In this part I wanted to find out at which biaxial strain in the (0001) plane the minimum direct gap of GeBi4Te7 (P-3m1) reaches 0.853 eV, within 0.020 eV. To answer this I ran calculations with r2SCAN in VASP. All structures were taken from an earlier relaxation with rev-vdW-DF2. Runs were possible only at -3, -1.5, 0, +1.5 and +3 %, so I had to choose from these values.

For a starting point I chose 0 %. This gave 0.659 eV. The first result was too low. To see which direction would bring it up, I also calculated at +1.5 % and got 0.548 eV. I drew a straight line through my last two results, which crosses the target near -2.6 %. The nearest setting available was -3 %, giving 0.841 eV. The result is within the tolerance, which ended the search after three runs.